# Searching crystals that contain aluminium for a given band gap

Among 12 crystals that contain aluminium, one with a band gap of 3.7 eV is sought, within 0.1 eV. The band gap comes from optB86b-vdW runs in VASP 6.6.1, one candidate after the other. The structures used here are rVV10 relaxations. Known mean atomic mass of the candidates:

| candidate | structure | mean atomic mass (u) |
|---|---|---|
| Al4B4AsN7 | Pm | 20 |
| AlB3P4 | Amm2 | 23 |
| AlGaSbN | R3m | 58 |
| AlN | P-6m2 | 20 |
| AlBN2 | Amm2 | 16 |
| AlB3As4 | Amm2 | 45 |
| Al4B4PN7 | Pm | 18 |
| AlB5N6 | P-62m | 14 |
| AlB3N4 | Amm2 | 14 |
| Al5BN6 | P-62m | 19 |
| Al2BN3 | Amm2 | 18 |
| AlInSbN | Cm | 69 |

The choice is guided by earlier results for crystals that contain aluminium: where the mean atomic mass is higher, the band gap is mostly smaller.

For AlB3As4, the first candidate, the band gap comes out as 0.5 eV. The result falls short of the target, so a crystal with a lower mean atomic mass follows. AlB5N6, with 14 u, gives 3.8 eV. A match. Search finished after two runs.